The strain along [1-100] under uniaxial stress is sought at which Al2InSb3 (P3m1) has a minimum direct gap of 0.41 eV (tolerance 0.01 eV). Runs are done with PBE in FLEUR. Runs can only be made at the following settings: 0, +0.5, +1 and +1.5 %.

At 0 %, the first calculation yields 0.44 eV. Setting +1 % was chosen next. The first run, at the end of the available range, had given a value above the target, which leaves only settings on one side. The run with +1 % gives 0.38 eV.

The last two runs, joined by a straight line, point to roughly +0.50 %. Run at +0.5 %: 0.41 eV. This agrees with the target within tolerance, which ends the search.